Using UPET with PET-OMat-S, we search for the biaxial strain in the (0001) plane that brings the mean nearest-neighbour distance of RbLaS2 (R-3m) to 3.049 Å within 0.002 Å. The accessible settings are restricted to -2, -1, 0, +1 and +2 %.

We start at 0 % and obtain 3.044 Å.

+1 % is chosen next because the value is too low and stretching a crystal usually moves its atoms apart. This run gives 3.056 Å. Between the neighbouring settings 0 % and +1 %, the results enclose the target of 3.049 Å without either falling inside the tolerance. The best available value is 3.044 Å, obtained with 0 %. Interpolating linearly, the target would be reached at about +0.4 %.